The task was to find which of 9 crystals that contain lanthanum had a formation energy of −0.6423 eV/atom, within 0.1000 eV/atom. The formation energy was calculated with r2SCAN in the unnamed code for one candidate at a time.

Earlier calculations had given the volume per atom for each candidate, as shown in the following table.

```
candidate   structure  volume per atom (Å³)
La4InSnPb4       P4/m                32.073
LaFeSi         P4/nmm                20.100
La2NiO4        I4/mmm                13.408
NaLaTa2O7       I-4m2                14.683
KLaSn2O6        Fm-3m                13.296
La7Ni3         P6_3mc                28.448
NaLaHf2O6        Cmmm                13.392
LaGeSn          I-4m2                27.476
La2MgHfO6         R-3                13.070
```

Since earlier results for crystals that contain lanthanum mostly paired a larger volume per atom with a higher formation energy, this was used to decide which candidate to try.

The first candidate was NaLaHf2O6, with a calculated formation energy of −3.4826 eV/atom. Since the result was below the target, I moved to a larger volume per atom and took La7Ni3 (28.448 Å³). This gave −0.2059 eV/atom. A straight line through the last two results put the target at a volume per atom of about 26.443 Å³. Of the remaining candidates, LaGeSn came closest, with 27.476 Å³, and it gave −0.6615 eV/atom. This identified the crystal that had been sought, so no more candidates were checked.